Find one of 8 crystals that contain tin whose band gap is 3.66 eV, within 0.06 eV. You compute the candidates one after another using PBEsol in the unnamed code. The table gives the mean atomic mass, already known, for every candidate.

```
candidate           mean atomic mass (u)
TiSnPb2O6 (P2_1/c)                 67.70
MgSn2Sb2 (R-3m)                   101.05
Ge5SnTe6 (Pm)                     103.95
Si2Ge3Sn (Imm2)                    65.46
Ge5Sn3 (R3m)                       89.91
PdSn4 (Ccce)                      116.25
Si4GeSnO12 (C222)                  27.54
Zn2SnO4 (Pbam)                     44.78
```

Past results for crystals that contain tin guide the search. In these crystals a higher mean atomic mass mostly means a smaller band gap. For PdSn4, the first candidate, you obtain 0.00 eV. The value is too low. Next is Si4GeSnO12, whose mean atomic mass of 27.54 u is lower, and the result is 3.62 eV. That matches the target of 3.66 eV, and the search ends after two runs.